Search over thickness of a film with (010) faces for a target mean nearest-neighbour distance of WSiGe (Cmcm)

The mean nearest-neighbour distance of WSiGe (Cmcm) was to be brought to 2.604 Å, within 0.004 Å, by choice of the thickness of a film with (010) faces. The runs used PBE in VASP 6.6.1. Only the settings 4, 8.1, 12.1 and 16.1 Å were available for the runs.

The search began at 4 Å, which gave 2.519 Å.

After the first run at an extreme setting gave a value that was too low, the search was limited to settings on one side. The result for 12.1 Å was 2.606 Å.

The value lay within the tolerance, which ended the search.